# LiCl (wurtzite): band gap against pressure

The pressure giving LiCl (wurtzite) a band gap of 6.19 eV (within 0.02 eV) is sought. Each run uses PBE+D3(BJ) in PySCF 2.15.1. Relaxation was done separately, with PBE. Runs are available only at 0, 1, 2, 3 and 4 GPa.

Initial setting 0 GPa, result 5.84 eV.
Result of the first run is below the target. That run already sat at the limit of the range, so the search can only move one way. 2 GPa gives 6.08 eV.
From a linear fit to the last two runs, target near 2.9 GPa. Closest setting 3 GPa gives 6.18 eV.
That meets the tolerance. No further runs needed.